We look for a crystal with a mean nearest-neighbour distance of 3.59 Å, within 0.05 Å. There are 12 crystals that contain barium to choose from. Each candidate is calculated on its own, with AM05 in VASP. Below is the mean atomic mass of each candidate. These values are already known.

| candidate | structure | mean atomic mass (u) |
|---|---|---|
| BaMgSi3 | I-4m2 | 49.18 |
| BaMoS4 | I4_1/a | 60.25 |
| Ba2NbSnO6 | P4/mmm | 58.23 |
| BaTiO3 | R3m | 46.64 |
| BaSe | rock salt | 108.15 |
| Ba2HfTiO6 | Fm-3m | 59.70 |
| BaHg | CsCl type | 168.96 |
| BaIn2 | Imma | 122.32 |
| Ba2TaBiO6 | Fm-3m | 76.06 |
| BaS | rock salt | 84.70 |
| BaSnO3 | cubic perovskite | 60.81 |
| Ba2ZrGeO6 | P4/mmm | 53.45 |

Earlier results for crystals that contain barium show a pattern. Those with a higher mean atomic mass mostly have a larger mean nearest-neighbour distance. This guides our choice.

The search begins with Ba2HfTiO6, which gives 2.17 Å. This falls short. We try BaHg, with a higher mean atomic mass of 168.96 u. It gives 3.56 Å. This value is close enough to 3.59 Å. We have found our crystal.